This page records a search for the pressure that gives Ba2TiPbO6 (P4/mmm) a volume per atom of 13.730 Å³, within 0.050 Å³. All runs were made with PBE in GPAW. Only the settings 0, 2.5, 5 and 10 GPa can be used for the runs.

At 0 GPa, a value of 14.682 Å³ is found in the first run. Because pressure lowers the volume per atom, a value that is too high indicates on which side the next setting should lie. The setting 2.5 GPa was taken and yielded 14.404 Å³. Linear estimation from the last two runs points to about 8.6 GPa, so 10 GPa is used as the nearest setting. This yields 13.735 Å³. Since the tolerance is satisfied, the search stops at this point, after three runs.